At which biaxial strain in the (010) plane does the density of Ti3WO8 (C222) come to 5.38 g/cm³, within a tolerance of 0.01 g/cm³? This is established through calculations with PBEsol using VASP 6.6.1. Results can be obtained at -3, -1.5, 0, +1.5 and +3 %, and at no other settings.

At 0 %, the first run produces a value of 5.40 g/cm³.

It is known that stretching a crystal usually lowers its density. As the value at this stage is too high, the search proceeds to +3 %, which gives 5.33 g/cm³.

The last two runs, joined by a straight line, indicate the target at roughly +0.9 %. The closest setting that can be used is +1.5 %, where the result is 5.38 g/cm³.

The target is thereby reached within the tolerance, and the search closes after three runs.

The runs described above are listed in the following table in the order in which they were carried out.

| strain (%) | density (g/cm³) |
|---|---|
| 0 | 5.40 |
| 3 | 5.33 |
| 1.5 | 5.38 |